The goal is to find which of 10 crystals of three elements has a transverse speed of sound of 3.57 km/s, within 0.20 km/s. The transverse speed of sound is calculated with GFN1-xTB in tblite 0.8.0, one candidate at a time. Earlier calculations give the mean nearest-neighbour distance for every candidate. We collect them in the following table.

```
candidate        mean nearest-neighbour distance (Å)
TaSi3Ge4 (Amm2)                                2.437
B2PN (I-42d)                                   1.720
Si5SnC6 (C2)                                   1.929
AlIn2P3 (I-4m2)                                2.488
Si4SnC5 (I-4m2)                                1.937
In6P5N (C222)                                  2.465
In5AsP4 (I-4)                                  2.588
Ga3InP4 (P3m1)                                 2.445
Al3AsP2 (I-4m2)                                2.393
B4AsN3 (P-43m)                                 1.691
```

We use a trend to guide the search. For crystals of three elements, earlier results link a larger mean nearest-neighbour distance to a lower transverse speed of sound in most cases.

The search begins with AlIn2P3. Its transverse speed of sound is 2.66 km/s. The result falls short of the target. The next crystal needs a smaller mean nearest-neighbour distance. Al3AsP2 fits this with 2.393 Å. Its result is 3.52 km/s. This crystal meets the target. No further candidates need to be checked.